At what biaxial strain in the (010) plane does Sn4TeSe3 (Cmmm) have a volume per atom of 28.4 Å³, to within 0.1 Å³? I find out with calculations in VASP, using mBEEF. Calculations can be done at -2.4, -1.2, 0, +1.2 and +2.4 % and at no other settings.

I start at +2.4 % and obtain 29.7 Å³. Because stretching a crystal usually gives it more volume, a value that is too high tells me which side to search. I choose +1.2 % and obtain 29.1 Å³.

Drawing a straight line through the two latest results, I expect the target at roughly −0.2 %. The nearest setting I can use is 0 %. It gives 28.4 Å³. This result lies close enough to 28.4 Å³, and the search ends after three runs.

All runs mentioned above appear in the following table in the order of their making.

| strain (%) | volume per atom (Å³) |
|---|---|
| 2.4 | 29.7 |
| 1.2 | 29.1 |
| 0 | 28.4 |